## Selection from crystals that contain mercury by band gap

Target: a band gap of 0.39 eV within 0.08 eV, among 12 crystals that contain mercury. Each candidate was calculated individually with r2SCAN using VASP. For each candidate, the formation energy is available from earlier calculations and is given in the following table.

```
candidate       structure  formation energy (eV/atom)
MgZnCdHgTe4          Aem2                     −0.5857
Cd5HgTe6               Cm                     −0.5002
Cu2HgGeTe4           Ama2                     −0.0953
Ag2HgSiSe3O            Cm                     −0.5416
MgZn4Hg3S8            R3m                     −0.7375
Hg4Te2SeS          P4/mmm                     −0.0179
Zn2CdHg3O6           P3m1                     −0.8077
CsYHgS3              Cmcm                     −1.5206
InHgO              P4/mmm                     −0.1427
Zn3Cd8HgSe10S2         P1                     −0.7281
Na2HgSiO4          C222_1                     −1.9890
Ag2HgSiTeSe2O          Cm                     −0.4846
```

For crystals that contain mercury, earlier results indicate that the band gap tends to be smaller when the formation energy is higher. This was used to select the next candidate.

1. The first candidate is MgZnCdHgTe4, with a band gap of 1.13 eV.
2. The value lies above the target. Cu2HgGeTe4, whose formation energy is higher at −0.0953 eV/atom, was calculated next and gives 0.00 eV.
3. The linear estimate from the last two results is a formation energy of about −0.2646 eV/atom. The closest remaining candidate is InHgO, with −0.1427 eV/atom, and it yields 0.00 eV.
4. Too low. Moving to a lower formation energy, the next candidate is Ag2HgSiTeSe2O (−0.4846 eV/atom), which yields 0.30 eV.
5. Connecting the last two results by a straight line gives a formation energy of about −0.5872 eV/atom for the target. The next candidate, Ag2HgSiSe3O (−0.5416 eV/atom), gives 0.41 eV.

This crystal meets the criterion, and the search stops here.